For SiGe4Sn3 (P3m1), the mean nearest-neighbour distance is to reach 2.564 Å, within 0.001 Å. The biaxial strain in the (0001) plane needed for this is found with PET-MAD-S 1.6 calculations in UPET 0.3.1. Values can be obtained at 0, +0.5, +1 and +1.5 %, but not in between.

Starting at +1.5 %, the value is 2.574 Å.
So far the value is too high. It is known that stretching a crystal usually moves its atoms apart. The search therefore moves to +0.5 %, which gives 2.564 Å.
The result is close enough to the target. The search took two runs.